At which share of Si replaced by Al does the lattice parameter b of Ni3IrSi4 (Pm) come to 3.3362 Å, within a tolerance of 0.0100 Å? Calculations with PBEsol, carried out in the unnamed plane-wave code, are used to answer this. Runs were possible at 0, 6.25, 12.5 and 25 % only, and the discussion below is confined to these settings.

The search begins at 0 %, where the result is 3.3593 Å. With the initial run placed at the end of the range and its result lying above the target, every remaining candidate setting lies on a single side. Of these, 12.5 % is taken next, and it gives 3.2474 Å.

The target therefore lies between the results at 0 % and 12.5 %, so the next calculation is made at 6.25 %, between these two settings. It gives 3.3350 Å. As this value is within the tolerance of the target, the search is concluded, having required three runs in total.